Strain normal to the plane of Y3Sc2InN6 (P3m1) as a function of biaxial strain in the (0001) plane

For Y3Sc2InN6 (P3m1), the biaxial strain in the (0001) plane is varied until the strain normal to the plane is within 0.050 % of -0.242 %. All runs use PBE in VASP. No runs are provided outside the set -1, -0.5, +0.5 and +1 %.

A first calculation at -1 % gives 0.496 %. The current value is too high. Since a crystal that is stretched in a plane usually gets thinner across it, the next setting is -0.5 %, which gives 0.248 %. A linear estimate based on the last two runs gives +0.49 %. The closest available setting is +0.5 %. It yields -0.247 %. The result matches -0.242 % within the tolerance. The search ends after three runs.

Table of runs, in the order performed:

| strain (%) | normal strain (%) |
|---|---|
| -1 | 0.496 |
| -0.5 | 0.248 |
| 0.5 | -0.247 |